Among 12 crystals of four elements, which one reaches a formation energy of −0.60 eV/atom within 0.09 eV/atom? The formation energy is calculated for a single candidate at a time, using PBEsol in SIESTA 5.4.2.

Earlier calculations provide the mean nearest-neighbour distance of every candidate. We collect them in the following table.

| candidate | structure | mean nearest-neighbour distance (Å) |
|---|---|---|
| TiSn3Se2S6 | C2 | 2.52 |
| Al2GaInO6 | P-3m1 | 1.92 |
| Al2SiGeO7 | Cm | 1.72 |
| VGeSnC | Pmm2 | 2.13 |
| Sr4MgZnN4 | Cmmm | 2.17 |
| GaIn5As5P | Cm | 2.55 |
| SiGePb6O2 | P4/mmm | 2.69 |
| CdHg4Te4S | Imm2 | 2.72 |
| NaLi2TlTe3 | P4/mmm | 2.97 |
| Mg6TeSeS4 | P3m1 | 2.50 |
| Zn3HgSe2S2 | P3m1 | 2.38 |
| MgZn4HgS6 | R3m | 2.37 |

Previous results for crystals of four elements point to a simple trend, in which those with a larger mean nearest-neighbour distance mostly also have a higher formation energy. The choice of candidates follows this trend.

The first candidate is SiGePb6O2, and its formation energy comes out as −0.16 eV/atom.

The value is too high. TiSn3Se2S6 has a smaller mean nearest-neighbour distance, namely 2.52 Å, so it comes next, giving −0.62 eV/atom.

This crystal meets the target of −0.60 eV/atom within the tolerance, which ends the search after two runs.